The question addressed here is which biaxial strain in the (10-10) plane gives AlGa2Sb3 (P3m1) a maximum zone-centre phonon frequency without LO shift of 334.4 cm⁻¹, to within 0.9 cm⁻¹. Runs are carried out with PET-MAD-S 1.6 in UPET. Runs may be carried out at -1, 0, +1 and +2 %, and at no other settings.

Starting at 0 % yields 328.9 cm⁻¹.

Since the result falls short of the target and one run alone cannot indicate the direction, a second run at -1 % is made. This gives 333.9 cm⁻¹.

The result is within tolerance, which concludes the search.